We want to find the biaxial strain in the (0001) plane at which WS2 (P6_3/mmc) has an electronic permittivity of 11.699, within 0.010. The runs are done with PBE+D3(BJ) in VASP 6.6.1. Keep in mind that calculations are available only at -0.8, 0, +0.8 and +1.6 %, so the answer has to be one of these settings.

Starting at 0 %, we find 11.609. Too low. To learn which direction helps, we make a second run at +1.6 % and obtain 11.803. A linear estimate from the last two points puts the target near +0.74 %. We take the closest setting, +0.8 %, and obtain 11.693. The result lies within the tolerance, and we are done.